# A search among crystals of space group P3m1 for a chosen Fermi velocity

We search 13 crystals of space group P3m1 for a crystal whose Fermi velocity is 3.319 ×10⁵ m/s to within 0.100 ×10⁵ m/s. Each candidate is calculated separately with MS2, using VASP. Before these calculations, all structures were relaxed with a different method, PBEsol.

For all candidates, the mean atomic mass is known in advance:

```
candidate  mean atomic mass (u)
InBSb2                       92
Cu2NCl                       44
MnWSeS                       87
AlCuO2                       31
InCuAu2                     143
AlAuO2                       64
Co2NCl                       42
TaNbCN                       75
Ni2RhMo                      79
Ni2NCl                       42
CoHgSeO                      89
Co2RhMo                      79
RhIr2Mo                     146
```

We can use a trend from earlier results for crystals of space group P3m1: those with a higher mean atomic mass mostly show a higher Fermi velocity.

We start with CoHgSeO, which gives 4.885 ×10⁵ m/s.

The result is too high. Going to a lower mean atomic mass leads us to AlAuO2 (mean atomic mass 64 u), with a result of 1.483 ×10⁵ m/s.

The result lies below the target, so we pick MnWSeS, whose mean atomic mass of 87 u is higher. Its result is 4.366 ×10⁵ m/s.

Since the result is above the target, the next candidate should have a lower mean atomic mass. We choose TaNbCN (75 u), which gives 3.406 ×10⁵ m/s.

The result is within the tolerance, so this is the crystal we were looking for.